## Determination of the biaxial strain in the (001) plane that gives ZrTa2C3 (C2/m) the required density

The aim is to find the biaxial strain in the (001) plane at which the density of ZrTa2C3 (C2/m) reaches 11.647 g/cm³, within 0.020 g/cm³. This is determined by calculations with PBEsol in GPAW 26.7.0. Runs can be carried out at 0, +0.75, +1.5 and +2.25 % only.

The search begins at 0 %, where the result is 11.811 g/cm³. The present value is too high. As stretching a crystal usually lowers its density, the appropriate next setting is +1.5 %. The calculation at this setting gives 11.583 g/cm³. The straight line through the two latest results crosses the target at about +1.08 %. Accordingly, the next run is made at +0.75 %, the closest available setting. It gives 11.696 g/cm³. For the neighbouring settings +0.75 % and +1.5 %, the calculated values enclose the target of 11.647 g/cm³. Neither is within the tolerance, so the search closes without a result. The closest value, 11.696 g/cm³, belongs to +0.75 %, and a linear estimate places the target near +1.08 %.